The question was at which volume per atom the pressure of PbSe (CsCl type) would reach -5.1 GPa, within 0.4 GPa, and we answered it with LDA calculations in the unnamed code. Only the settings 24.93, 26.014, 27.097, 28.182, 29.266 and 30.349 Å³ are admissible for the calculations.

Our first try was at 28.182 Å³, which came out at -6.1 GPa. At this point the value was too low. We knew that a smaller volume means a higher pressure, so we moved to 24.93 Å³, which gave -0.8 GPa. The linear estimate from the last two runs put the target at about 27.6 Å³, so we went to 27.097 Å³, the nearest available setting. That gave -4.8 GPa. That landed within the tolerance, which ended the search.